The band gap of PbS (rock salt) is to reach 0.24 eV, within 0.01 eV, by choice of the volume per atom. Runs use revPBE+D3(BJ) in VASP. Runs are possible only at the following settings: 24.864, 25.043, 25.382, 25.892, 26.418, 26.607 and 27.651 Å³.

Starting at 25.382 Å³ gives 0.33 eV. The result lies above the target, and a single run gives no direction. The run at 24.864 Å³ gives 0.24 eV. The result is within the tolerance, and the search stops.